For ZnS (P6_3mc), the aim is an in-plane stress of 2.782 GPa within 0.300 GPa, reached by varying the biaxial strain in the (10-10) plane. The runs use PBE in VASP. Runs can be carried out at -3, -1.5, +1.5 and +3 %, and at no other setting.

At −3 %, the initial run gives −4.017 GPa. The value obtained so far is too low. Since more stretching needs more tensile stress, the next run uses −1.5 %, which gives −1.971 GPa.

A straight line through the last two runs reaches the target at about +2.0 %. The nearest available setting is +1.5 %, which gives 1.839 GPa. The value moved toward the target without reaching it, and the search continues further at +3 %, which gives 3.524 GPa. The search ends without a setting that satisfies the tolerance. The results for +1.5 % and +3 %, adjacent among the available settings, bracket the target of 2.782 GPa without falling within the tolerance of it. The closest result is 3.524 GPa, obtained with +3 %. A straight line between the two results meets the target near +2.3 %.